At which biaxial strain in the (11-20) plane does the band gap of MgZnSn2O6 (R3) come to 3.372 eV, within 0.010 eV? This was answered with HSE06@PBE calculations in GPAW 26.7.0. The geometries came from an earlier relaxation with PBE. Runs were possible only at 0, +1, +2 and +3 %.

The first run, at +3 %, gave 3.299 eV. The search opened at an extreme setting. The value there was under the target, so the next run moved inward to +2 %, which yielded 3.374 eV.

The tolerance was met at this point, and the search for 3.372 eV was complete. Interpolated between runs, the setting for exactly 3.372 eV was about +2.03 %.